Biaxial strain in the (100) plane at which Cd4TeSeS2 (Amm2) attains the wanted mean nearest-neighbour distance

The biaxial strain in the (100) plane at which the mean nearest-neighbour distance of Cd4TeSeS2 (Amm2) reaches 2.5546 Å within 0.0010 Å is sought. It is determined by LDA calculations with CP2K. Calculations can be carried out only at -1.6, -0.8, 0, +0.8 and +1.6 %.

The first run, at −0.8 %, gives 2.5611 Å.

It is known that stretching a crystal usually moves its atoms apart. With the current value too high, −1.6 % was therefore chosen next, and 2.5545 Å was obtained.

With this, 2.5546 Å is matched within the tolerance after two runs, and the search is closed.